The question addressed is which of 11 films with (100) faces has an electron affinity of 2.1 eV, within 0.1 eV. The electron affinity is calculated one candidate at a time with PBE in the unnamed plane-wave code. Earlier calculations provide the band gap of every candidate, as shown below.

| candidate | crystal structure | film | band gap (eV) |
|---|---|---|---|
| Ga3As2P(100) | I-4m2 | 10.0 Å | 0.861 |
| CoCu2O3(100) | Pmmn | 3.8 Å | 0.199 |
| TiNbO4(100) | P-42_1m | 9.5 Å | 0.147 |
| Sc2GeTe3Se(100) | Imm2 | 11.6 Å | 0.623 |
| Ta2O5(100) | Cmmm | 9.7 Å | 2.295 |
| InHO2(100) | Pmn2_1 | 10.0 Å | 1.529 |
| Li3AgBrCl3(100) | I4mm | 10.3 Å | 2.691 |
| Si2GeC(100) | Pmn2_1 | 12.4 Å | 0.248 |
| Na4MgTe2Cl2(100) | I4/mmm | 5.9 Å | 2.028 |
| Al2BN3(100) | Cmc2_1 | 4.5 Å | 1.731 |
| HfO2(100) | P4_2/nmc | 7.2 Å | 3.828 |

Earlier results for films with (100) faces show that those with a larger band gap mostly have a smaller electron affinity. This trend is used to guide the choice of candidates. A first calculation was made for Ta2O5(100), giving 3.8 eV. The last result lies above the target, which points to a crystal with a larger band gap. HfO2(100), at 3.828 eV, produces 2.1 eV. Since this crystal meets the target, it is taken as the result of the search, which required two runs.